Locating a prescribed electron affinity within films with (11-20) faces that contain sulfur

There are 9 films with (11-20) faces that contain sulfur to choose from. We look for one with an electron affinity of 3.3 eV, within 0.1 eV, calculating one candidate at a time with PBE in CP2K. Earlier calculations give the mean nearest-neighbour distance of every candidate. These values are collected in the following table.

```
candidate	crystal structure	film	mean nearest-neighbour distance (Å)
SnPbSeS(11-20)	R3m	4.3 Å	2.72
BaHfS3(11-20)	P3m1	8.9 Å	2.56
Al2CS(11-20)	R3m	5.2 Å	2.00
ZnHgS2(11-20)	P3m1	3.9 Å	2.33
ScCuS2(11-20)	P3m1	7.4 Å	2.32
Ca3Se2S(11-20)	P-6m2	6.1 Å	2.78
Cd2SeS(11-20)	R3m	6.4 Å	2.55
Sn2SeS(11-20)	R-3m	4.2 Å	2.71
CdZnS2(11-20)	R3m	4.0 Å	2.33
```

Among films with (11-20) faces that contain sulfur, a larger mean nearest-neighbour distance has in earlier results mostly gone together with a smaller electron affinity. The search draws on this tendency.

A first calculation for Ca3Se2S(11-20) gives an electron affinity of 2.6 eV.

This is too low, so a crystal with a smaller mean nearest-neighbour distance comes next. It is Cd2SeS(11-20), with a mean nearest-neighbour distance of 2.55 Å, and it gives 4.2 eV.

A linear estimate gives a mean nearest-neighbour distance of about 2.68 Å for the target. Of the candidates left, Sn2SeS(11-20) lies closest, at 2.71 Å. It gives 3.6 eV.

Since the value is too high, the next candidate should have a larger mean nearest-neighbour distance. For SnPbSeS(11-20) (2.72 Å), the result is 3.3 eV.

This meets the target of 3.3 eV within the tolerance. The crystal sought has been found after four runs.